Using PET-MAD-S 1.6 in UPET 0.3.1, we calculate the density of 10 crystals that contain copper, one at a time, until we find one at 4.8 g/cm³ within 0.2 g/cm³. Here is the mean atomic mass of each candidate, known before the search begins.

| candidate | mean atomic mass (u) |
|---|---|
| ZnCu2PbSe2S2 (Fmm2) | 78 |
| Cu2HgSiTe3Se (P1) | 102 |
| Al2CuAuS4 (I-4) | 55 |
| CuBi (NiAs type) | 136 |
| LaCuSb2 (P4/nmm) | 111 |
| Cu2Ru (I4/mmm) | 76 |
| CuBiS2 (P3m1) | 84 |
| InCuAu (Cmcm) | 125 |
| SrCu2Sb2 (P-3m1) | 92 |
| AlCuAg (Imma) | 66 |

Earlier results for crystals that contain copper show that those with a higher mean atomic mass mostly have a higher density as well. We use this to guide the choice among the candidates.

1. The first candidate is CuBiS2, and its density comes out at 6.0 g/cm³.
2. That is too high, so next we take a crystal with a lower mean atomic mass: Cu2Ru, whose mean atomic mass is 76 u. It gives 10.2 g/cm³.
3. Here the rule of thumb did not hold, since Cu2Ru moved the result away from the target. The mean atomic mass is only part of the picture, and the search continues. We are too high, which points to a crystal with a lower mean atomic mass. With 55 u, Al2CuAuS4 fits, and it gives 4.7 g/cm³.

With that, this crystal meets the target of 4.8 g/cm³, and no further candidates need checking.